### Finding the right bulk modulus among crystals that contain gallium

The aim here is to find, among 13 crystals that contain gallium, one with a bulk modulus of 195 GPa to within 6 GPa. Each candidate is calculated in turn using SevenNet-l3i5 in SevenNet 0.13.0.

Earlier calculations give the formation energy of each candidate, as listed below.

| candidate | structure | formation energy (eV/atom) |
|---|---|---|
| ZnGaInTe4 | I-4 | -0.3955 |
| Al2Ga2InSbAs4 | Cm | -0.3224 |
| La2AlGaO6 | P4/mmm | -2.9609 |
| AlGa2InSe6 | Cm | -0.5642 |
| Sc4Al3GaO12 | R3 | -3.0487 |
| ScGaSi2O7 | C2 | -2.7158 |
| Zn6Al3GaO12 | Cm | -1.9479 |
| MgGa2O4 | spinel | -2.1290 |
| GaInCd2O5 | P6_3/mmc | -1.3742 |
| LuAlGa2O6 | R3 | -2.5298 |
| AlGaCu2O4 | P312 | -1.7030 |
| Ga3SbAsP | P3m1 | -0.2628 |
| GaInCu2O4 | P-3m1 | -1.1964 |

Looking at earlier results for crystals that contain gallium, a higher formation energy usually comes with a lower bulk modulus. The search makes use of this.

1. First up is MgGa2O4, which gives 161 GPa.
2. Too low, so a lower formation energy is called for. The next choice is ScGaSi2O7, at -2.7158 eV/atom, and it yields 157 GPa.
3. Here the trend fails: ScGaSi2O7 lands further from the target, so factors other than the formation energy must play a part. The search goes on. Since the result is below the target, the next candidate should have a lower formation energy. We pick Sc4Al3GaO12 (-3.0487 eV/atom), which gives 193 GPa.

This is the crystal we were looking for, so the search stops here.